### Search over share of Br replaced by I for the lattice parameter b of YCBr (single layer)

At which share of Br replaced by I does the lattice parameter b of YCBr (single layer) reach 7.05 Å, within 0.01 Å? Calculations with PBE in VASP answer this. The available settings are limited to 0, 25, 50, 75 and 100 %.

Starting at 75 % gives a value of 7.24 Å. The value is above the target. To find the direction, a second run is made at 50 %, giving 7.15 Å. A straight line through the last two runs reaches the target at about 22 %. The nearest available setting, 25 %, gives 7.10 Å. By a straight line through the two latest values, the target lies at about 0 %. At 0 %, the nearest setting, the result is 7.04 Å. The value is close enough to the target, so no further run is needed. The search took four runs.